The task: find the biaxial strain in the (010) plane that gives AlInCu2O4 (C2/m) a mean nearest-neighbour distance of 1.9013 Å, within 0.0010 Å. We use PBEsol in VASP 6.6.1. The available runs use -1, -0.5, 0, +0.5 and +1 %, and nothing lies in between.

Starting at 0 %, we find 1.8865 Å. The current result is too low. Since stretching a crystal usually moves its atoms apart, the next run moves to +0.5 %, which gives 1.8940 Å. A linear estimate from the last two runs puts the target near +0.99 %. We run the nearest available setting, +1 %, and obtain 1.9016 Å. That is close enough to the target of 1.9013 Å, and the search ends here.